Searching crystals of space group R3m for a chosen maximum zone-centre phonon frequency without LO shift

Here the task was to find, among 9 crystals of space group R3m, a crystal with a maximum zone-centre phonon frequency without LO shift of 374 cm⁻¹ (tolerance 10 cm⁻¹). We worked through them one by one with r2SCAN+rVV10 calculations in the unnamed code. Earlier calculations had already given us the volume per atom of all the candidates. They are listed here.

```
candidate  volume per atom (Å³)
MoSe2                    20.644
In2GeTe4                 29.924
GeBi2Te4                 32.623
InSe                     29.437
ScZnInO4                 12.502
WS2                      18.117
GeSb2Te4                 31.174
Bi5Sb3                   33.888
Sc2GeS4                  21.831
```

Earlier work on crystals of space group R3m had shown that a larger volume per atom mostly meant a lower maximum zone-centre phonon frequency without LO shift, so we chose accordingly.

We picked InSe to start with, and it came out at 228 cm⁻¹.

The value was too low. Next came Sc2GeS4, a crystal with a smaller volume per atom (21.831 Å³), and it gave 375 cm⁻¹.

That result met the target, and we were done after two runs.